Screening of crystals of space group P-4m2 for a target mean nearest-neighbour distance

Calculations with PBEsol in the unnamed code are used to find, among 13 crystals of space group P-4m2, a crystal whose mean nearest-neighbour distance equals 2.21 Å to within 0.03 Å. Only one candidate is calculated at a time.

The mean atomic mass of each candidate is already known and is listed in the following table.

| candidate | mean atomic mass (u) |
|---|---|
| GaAlAs2 | 61.6 |
| ZrHfS4 | 66.3 |
| CdZnS2 | 60.5 |
| Zr4Hf2Ni3Pt3Ge6 | 106.6 |
| Mg2Co3Ni3C2 | 42.6 |
| Ni2PBr | 57.1 |
| Zn6Te4SeS | 84.5 |
| HgPbSe2 | 141.4 |
| MgCdTe2 | 98.0 |
| BeCuS2 | 34.2 |
| Zn4Te3Se | 90.4 |
| SiGe2Sn | 73.0 |
| In2Ag2SnSb | 114.3 |

The choice of the next candidate was guided by earlier results for crystals of space group P-4m2, according to which the mean nearest-neighbour distance mostly rises with the mean atomic mass. Starting with Zn6Te4SeS, a value of 2.52 Å is obtained. A crystal with a lower mean atomic mass is required because the result lies above the target. Mg2Co3Ni3C2, with a mean atomic mass of 42.6 u, is calculated next and gives 2.02 Å. From a linear estimate, a mean atomic mass of about 58.5 u is expected to give the target. The calculation is therefore performed for Ni2PBr (57.1 u), the closest remaining candidate, giving 2.22 Å. As this value lies within the tolerance of the target, the search among the crystals was concluded with this candidate.